Which of the crystals that contain magnesium has the mean nearest-neighbour distance we want

Here there are 9 crystals that contain magnesium, and the goal is the one whose mean nearest-neighbour distance comes to 2.6655 Å, within 0.0300 Å. Each candidate is calculated separately with PET-MAD-S 1.6, using UPET 0.3.1. Here is the mean atomic mass for each candidate, known before we start:

| candidate | mean atomic mass (u) |
|---|---|
| Mg5TeS4 (I-4m2) | 38 |
| MgPb2Se3 (P-3m1) | 113 |
| Mg2CdPbF8 (I4/mmm) | 43 |
| MgGeN2 (R3m) | 31 |
| BaMgCl2F2 (Cm) | 45 |
| Mg3Cd3Te5Se (P3m1) | 94 |
| MgInTe2I (P2/m) | 104 |
| SrMgI4 (R-3m) | 103 |
| MgZn3Te2Se2 (P3m1) | 79 |

What guides the choice is a trend in earlier results for crystals that contain magnesium: where the mean atomic mass is higher, the mean nearest-neighbour distance is mostly larger too.

Beginning with MgInTe2I, we get a mean nearest-neighbour distance of 2.8774 Å. The result is too high, so a crystal with a lower mean atomic mass comes next: MgZn3Te2Se2, with a mean atomic mass of 79 u. It gives 2.5458 Å. A straight line through the last two results puts the target at a mean atomic mass of about 88 u. Among the candidates left, Mg3Cd3Te5Se comes nearest with 94 u, and it gives 2.7598 Å. So here is where the search ends up. Going by the results so far and the rule we used to steer it, the crystal we want should have its mean atomic mass somewhere between 79 u and 94 u, but none of the untried candidates falls in that window. After three runs, the closest we got was the value of Mg3Cd3Te5Se, at 2.7598 Å.